### Finding the isotropic strain that gives TiO2 (anatase) a chosen energy above the undeformed crystal

Our task is to find the isotropic strain for which the energy above the undeformed crystal of TiO2 (anatase) comes to 19 meV/atom, allowing a deviation of 2 meV/atom. The calculations are done with PBEsol in the unnamed code. Only a fixed set of settings is available for the runs, namely +0.6, +1.2, +1.8, +2.4 and +3 %.

To start, we try +2.4 %, which gives 34 meV/atom.

The result so far is too high. Since the energy rises as the crystal is deformed further, the next setting should lie on the side that corrects this, so we ran +1.8 %, which gave 20 meV/atom.

The value is within the tolerance, which completes the search after two runs.